Screening films that contain zinc for a given ionisation energy

Which of 11 films that contain zinc has an ionisation energy of 5.471 eV, within 0.100 eV? To answer this, I calculated the ionisation energy of one candidate after another with r2SCAN+D3(BJ) in VASP. Prior to these calculations, the crystal structures were relaxed with PBEsol. The table below gives the band gap of every candidate, taken from earlier calculations.

```
candidate,crystal structure,film,band gap (eV)
Zn2TeS(11-20),P3m1,4.0 Å,3.429
MgZnO2(100),Pmn2_1,9.8 Å,2.619
Mg2ZnCdO4(001),–,"12 Å, Cd at the surface",0.759
ZnTe(11-20),wurtzite,8.5 Å,2.618
ZnHg4Se5(11-20),R3m,8.5 Å,1.013
ZnHgSe2(10-10),P6_3mc,10.8 Å,0.814
Zn5TeSe2S2(100),Imm2,8.0 Å,2.003
La2Zn2BiSbO2(100),–,"8 Å, Bi at the surface",0.456
ZnBi(001),Pbca,8.3 Å,0.248
ZnS(110),zinc blende,15.2 Å,2.935
LaZnSbO(100),–,"8 Å, Sb at the surface",0.767
```

I picked the next candidate using a trend seen in earlier results for films that contain zinc, where those with a larger band gap mostly also have a higher ionisation energy. The ionisation energy of LaZnSbO(100), the first candidate, is 3.066 eV. To raise the result, I turned to ZnS(110), which has a larger band gap of 2.935 eV. Its result is 6.311 eV. Drawing a straight line through the two most recent results gives a band gap of roughly 2.374 eV. I therefore calculated ZnTe(11-20) (2.618 eV), the nearest candidate left, and obtained 5.591 eV. Because this is too high, I picked Zn5TeSe2S2(100) next, with a smaller band gap (2.003 eV). The calculation yields 5.445 eV. This crystal is therefore the one I was looking for.